We search 12 crystals that contain aluminium for one with a band gap of 4.0 eV, within 0.1 eV, and calculate the band gap with r2SCAN in VASP 6.6.1 for one candidate at a time.

The candidates and their mean nearest-neighbour distances, known from earlier calculations, appear in the table.

<table>
<tr><th>candidate</th><th>structure</th><th>mean nearest-neighbour distance (Å)</th></tr>
<tr><td>TiNb2Al9</td><td>C2/m</td><td>2.696</td></tr>
<tr><td>Sc3Al2InN6</td><td>Pmm2</td><td>2.131</td></tr>
<tr><td>Al3Cu2</td><td>P-3m1</td><td>2.456</td></tr>
<tr><td>Al3Ga2InSb6</td><td>Pm</td><td>2.675</td></tr>
<tr><td>Al5AsP4</td><td>Cm</td><td>2.376</td></tr>
<tr><td>ScAlO3</td><td>Imma</td><td>1.914</td></tr>
<tr><td>Al2CdS4</td><td>I-4</td><td>2.297</td></tr>
<tr><td>Al5CuW2</td><td>P4/mmm</td><td>2.659</td></tr>
<tr><td>Al4RuOs</td><td>Pmc2_1</td><td>2.570</td></tr>
<tr><td>AlCuSeS</td><td>Cc</td><td>2.305</td></tr>
<tr><td>TiAl2B6</td><td>R-3m</td><td>1.943</td></tr>
<tr><td>TiAlAgTe4</td><td>I-4</td><td>2.652</td></tr>
</table>

For crystals that contain aluminium, earlier results show that the band gap mostly falls as the mean nearest-neighbour distance rises, with a larger mean nearest-neighbour distance giving a smaller band gap. This steers the search.

First we calculate Al5AsP4 and obtain 1.8 eV.

We are below the target and move to a smaller mean nearest-neighbour distance: TiAl2B6, at 1.943 Å, yields 0.0 eV.

Against the rule of thumb, TiAl2B6 takes us further from the target. The mean nearest-neighbour distance is clearly not all that counts, and we go on. We are below the target and move to a smaller mean nearest-neighbour distance: ScAlO3, at 1.914 Å, yields 4.0 eV.

With this result the crystal matches 4.0 eV, and the search stops after three runs.